Using GPAW with PBE, we determine the biaxial strain in its plane at which the minimum direct gap of BiSbTe3 (single layer) comes to 0.84 eV, allowing a tolerance of 0.01 eV. Runs are limited to 0, +1.5, +3 and +6 %, and no intermediate settings are available.

The initial calculation at 0 % yields 1.05 eV. At the extreme setting used first, the value was too high. Settings on one side are therefore the only ones left, and +3 % was tried next. It gave 0.99 eV. This step went the right way without reaching the target. Continuing in the same direction to +6 % gives 0.84 eV. The target value is thus reached within the tolerance, and the search ends at this point.